Exercise: finding a wanted minimum optical phonon frequency among crystals of space group P6_222

Exercise: search 12 crystals of space group P6_222 for a minimum optical phonon frequency of 166.7 cm⁻¹. The tolerance is 6.0 cm⁻¹. We calculate one candidate at a time with PET-OMAD-S in UPET.

We already have the mean atomic mass for each crystal. It is shown in the table.

<table>
<tr><th>candidate</th><th>mean atomic mass (u)</th></tr>
<tr><td>CdTe</td><td>120.0</td></tr>
<tr><td>TaSi2</td><td>79.0</td></tr>
<tr><td>SrPt2Si</td><td>126.5</td></tr>
<tr><td>CrSi2</td><td>36.1</td></tr>
<tr><td>NbSi2</td><td>49.7</td></tr>
<tr><td>VSi2</td><td>35.7</td></tr>
<tr><td>ZnSe</td><td>72.2</td></tr>
<tr><td>MoSi2</td><td>50.7</td></tr>
<tr><td>ZnTe</td><td>96.5</td></tr>
<tr><td>ZnS</td><td>48.7</td></tr>
<tr><td>WSi2</td><td>80.0</td></tr>
<tr><td>MoPb2</td><td>170.1</td></tr>
</table>

For crystals of space group P6_222, earlier results link the mean atomic mass to the minimum optical phonon frequency. A higher mean atomic mass mostly comes with a lower minimum optical phonon frequency. The search follows this trend. The search begins with TaSi2, which gives 116.5 cm⁻¹. This is too low. So we choose a crystal with a lower mean atomic mass: ZnS, with 48.7 u. It gives 59.6 cm⁻¹. The rule of thumb fails for ZnS. Its result lies further from the target. The mean atomic mass is only a rough guide, and we continue. We are below the target. We therefore move to a lower mean atomic mass. The candidate VSi2 has 35.7 u and gives 165.4 cm⁻¹. This lies within the tolerance. The search therefore stops at this crystal.